We look among 11 crystals that contain zinc for one whose minimum direct gap equals 3.1 eV to within 0.1 eV. Each candidate in turn receives an LDA calculation in GPAW. Before these calculations, we relax the crystal structures with r2SCAN.

The table below gives the known mean atomic mass of each candidate.

| candidate | structure | mean atomic mass (u) |
|---|---|---|
| ZnSiP2 | I-42d | 38.85 |
| BaZnSO | Cmcm | 62.69 |
| ZnCu2O4 | I4_1/a | 36.64 |
| Zn8Se3S5 | P3m1 | 57.52 |
| MgZnSeS | R3m | 50.18 |
| MgHfZnSnO6 | R3 | 48.29 |
| ZnBeS2 | Pmc2_1 | 34.63 |
| ZnCd2Se3 | I-4m2 | 87.85 |
| ZnCd3Se2S2 | P3m1 | 78.08 |
| TiZnCu2Se4 | I-42m | 69.53 |
| Zn2BeS3 | P3m1 | 39.33 |

The choice of the next candidate follows a trend seen in earlier results for crystals that contain zinc: a higher mean atomic mass mostly comes with a smaller minimum direct gap. We begin with TiZnCu2Se4, which gives 0.5 eV. We are below the target and move to ZnBeS2, whose mean atomic mass of 34.63 u is lower. This gives 3.1 eV. This is the crystal the search looks for, and the search ends after two runs.